Runs with PET-OMAD-S in UPET 0.3.1 were made to find the biaxial strain in the (0001) plane at which SiGePbC (P3m1) had a volume per atom of 19.0 Å³, within 0.1 Å³. The set of settings at which runs could be made was restricted to -3.6, -2.4, -1.2 and 0 %.

A first calculation was made at 0 %. The result was 19.7 Å³.

Because stretching a crystal usually gives it more volume, a result that was too high indicated which side to search next. The workflow ran -2.4 % and obtained 19.0 Å³. This value was accepted as within the tolerance, which ended the search.